This section looks for the biaxial strain in the (11-20) plane at which the volume per atom of AlGaInP3 (P3m1) comes to 22.17 Å³ (to within 0.03 Å³). The calculations use PET-OMAD-S in UPET. Calculations can be run only at the following settings: 0, +0.75, +1.5 and +2.25 %.

We begin at +2.25 %, which gives 22.60 Å³.

So far the result is too high. Given that stretching a crystal usually gives it more volume, the setting on the side indicated is +0.75 %, and it yields 22.15 Å³. That is close enough to the target to count, and the search ends here.